Finding the pressure that gives BaSnN3 (cubic perovskite) the wanted lattice parameter a

At what pressure does BaSnN3 (cubic perovskite) reach a lattice parameter a of 4.2413 Å, within 0.0030 Å? To find out, I run calculations with r2SCAN in VASP. The calculations can be set up at 0, 1.5, 3 and 6 GPa, and at no other settings.

Starting at 6 GPa, the calculation gives 4.1970 Å. The value so far is too low. Since pressure usually shortens the lattice parameters, the next run moves to 1.5 GPa, which gives 4.2428 Å. This meets the target of 4.2413 Å within the tolerance, which ends the search.